For RbAu (CsCl type), the biaxial strain in the (001) plane is varied until the mean nearest-neighbour distance is 3.6453 Å within 0.0020 Å. Each run is a PET-OMat-S calculation in UPET 0.3.1. The settings open to us are limited to 0, +0.75, +1.5 and +2.25 %.

At +1.5 % the result is 3.6589 Å. Stretching a crystal usually moves its atoms apart. With the current value too high, that points to 0 %, which gives 3.6343 Å. Following a straight line through the last two runs, about +0.67 % should hit the target. At +0.75 %, the nearest setting available, the result is 3.6463 Å. Close enough to 3.6453 Å, and the search stops here.